Search of crystals of space group R3 for a given maximum zone-centre phonon frequency without LO shift

Target: a maximum zone-centre phonon frequency without LO shift of 410 cm⁻¹ within 10 cm⁻¹, among 12 crystals of space group R3. Each candidate is calculated in turn with PBEsol in GPAW.

Values of mean nearest-neighbour distance for the candidates, taken from earlier calculations:

| candidate | mean nearest-neighbour distance (Å) |
|---|---|
| Ru4SiGe3 | 2.427 |
| Fe3RuSi4 | 2.294 |
| Si7Sn | 2.381 |
| Co3IrSi3Ge | 2.350 |
| HfZn2SnO6 | 2.002 |
| Fe4Si3Ge | 2.290 |
| Ru4Si3Ge | 2.402 |
| ScAl3O6 | 1.893 |
| ScFeBi2O6 | 2.062 |
| ScAl2InO6 | 1.928 |
| InAu4Bi | 2.863 |
| Co4Si3Ge | 2.320 |

Among crystals of space group R3, those with a larger mean nearest-neighbour distance have mostly had a lower maximum zone-centre phonon frequency without LO shift in earlier results, and the choice of candidates follows this. First candidate: Fe4Si3Ge, giving 463 cm⁻¹. The result is too high, so Si7Sn follows, with a larger mean nearest-neighbour distance of 2.381 Å. It yields 476 cm⁻¹. Contrary to the rule of thumb, the value for Si7Sn departs from the target. Other factors than mean nearest-neighbour distance matter, and the search goes on. Since the value is too high, the search moves to a larger mean nearest-neighbour distance: Ru4SiGe3 (2.427 Å), giving 413 cm⁻¹. The result is within the tolerance, and this crystal is the one sought.